This section describes a search: at which biaxial strain in the (001) plane does the volume per atom of SrCaCu2O4 (P4/mmm) come to 12.16 Å³, within 0.01 Å³? The calculations were done with PBEsol, using VASP 6.6.1. Keep in mind that calculations can be run only at -0.5, 0, +0.5 and +1 %, so the answer has to be one of these settings.

Our starting point is 0 %, which gives 12.25 Å³.

The result so far is too high, and stretching a crystal usually gives it more volume. On that basis the search continues with -0.5 %, which returns 12.16 Å³.

With this result inside the tolerance, the search is complete. It took two runs in total.